Which biaxial strain in the (001) plane gives CsCl (rock salt) a minimum direct gap of 4.543 eV, within 0.010 eV? Runs with LDA in PySCF settle it. Atomic positions and cells were first relaxed with PBEsol. Calculations can be done at -2, -1, 0, +1 and +2 % and at no other setting.

A run at -2 % yields 4.737 eV. Starting at the extreme setting left a value that is too high. Every remaining setting lies on one side. The next run uses -1 % and gives 4.697 eV.

The last two results, joined by a straight line, hit the target at about +2.8 %. A run at +2 %, the nearest setting, gives 4.511 eV. The results at -1 % and +2 % bracket the target. At +1 %, between the two, the result is 4.582 eV. No setting meets the target. +1 % and +2 % are neighbours, and the target lies between their results, but neither is within the tolerance. The closest is +2 %, with 4.511 eV. A straight line between the two results reaches 4.543 eV at about +1.5 %.